We searched 13 crystals that contain lanthanum for an elastic constant C33 of 229.9 GPa within 9.0 GPa, running MACE-MPA-0 in MACE on one candidate at a time.

Values of volume per atom for all candidates were already available from earlier calculations:

| candidate | structure | volume per atom (Å³) |
|---|---|---|
| La2YAl3O9 | P4/mmm | 10.83 |
| La3Al2FeO9 | P4/mmm | 11.47 |
| LaTiSO2 | P4/mmm | 15.14 |
| NaLaTi2O6 | P4/mmm | 11.96 |
| KLaHf2Se6 | P4/mmm | 28.02 |
| La2GaAgAu4 | R-3m | 23.04 |
| LaDyRu6B4 | P6/mmm | 13.65 |
| La2MoSbSe2 | P-4m2 | 26.68 |
| LaNi3B2 | P6/mmm | 12.04 |
| La2AlGaO6 | R-3 | 11.64 |
| LaAl2FeO6 | P4/mmm | 10.56 |
| KLaHfO4 | P4/nmm | 16.16 |
| LaYCu2Te2O2 | P4mm | 19.75 |

Earlier results for crystals that contain lanthanum showed that those with a larger volume per atom mostly had a lower elastic constant C33, and this guided the choice.

The elastic constant C33 of La3Al2FeO9, the first candidate, was 311.2 GPa.

Since the result was too high, we chose KLaHfO4, with a larger volume per atom of 16.16 Å³. It gave 114.6 GPa.

The linear estimate pointed to a volume per atom of about 13.41 Å³. Among the remaining candidates, LaDyRu6B4 was nearest with 13.65 Å³, and it gave 351.9 GPa.

Following a straight line through the last two points to a volume per atom of about 14.94 Å³, we chose LaTiSO2 (15.14 Å³). The result was 225.1 GPa.

This was the crystal the search had been looking for, found after four runs.